GeO2 (rutile): adjusting pressure to obtain a required change in volume per atom

The aim is to find the pressure at which GeO2 (rutile) attains a change in volume per atom of -2.512 % (tolerance 0.100 %). Calculations with rigid-ion Morse in LAMMPS 22 Jul 2025 are used to answer this. The admissible settings are limited to 2.5, 5, 7.5 and 10 GPa.

Starting at 10 GPa, the value obtained is -3.237 %. An extreme setting was used for the first run, and the resulting value fell short of the target. The remaining settings all lie on one side of it. Of these, 7.5 GPa came next and gave -2.482 %. This meets the target within the tolerance. The search concludes after two runs.